# Finding the pressure that gives AlB3N4 (P-6m2) the wanted volume per atom

For AlB3N4 (P-6m2), the volume per atom should come to 9.79 Å³, within 0.08 Å³, and the task is to find the pressure that does this. Calculations are made with PBE+D3(BJ) in the unnamed code. The setup allows runs at 0, 2, 4, 6 and 8 GPa, with no settings in between or beyond these.

The first run, at 6 GPa, gives 9.08 Å³. The value so far is too low. Since pressure lowers the volume per atom, the next run moves to 2 GPa, which gives 9.75 Å³. With this result inside the tolerance, the search is complete after two runs.